# BN (single layer): biaxial strain in its plane for a specified band gap

Task: find the biaxial strain in its plane at which the band gap of BN (single layer) reaches 4.489 eV, within 0.010 eV. Calculations with LDA in CP2K 2026.2 answer this. The answer must come from runs at 0, +1, +2 and +3 %, since these are the only settings that can be computed.

At 0 %, the result is 4.598 eV. The first run already used a setting at the end of the range, and its value came out too high. That leaves only the settings on one side of it, so the next run uses +2 %. It gives 4.455 eV. The target lies between the results at 0 % and +2 %. The next run, at +1 %, gives 4.526 eV. Look at +1 % and +2 %. No other setting lies between them. The target of 4.489 eV falls between their results. But both results miss the tolerance. So the search ends with +2 % as the closest, at 4.455 eV. Drawing a straight line between the two results gives about +1.5 %.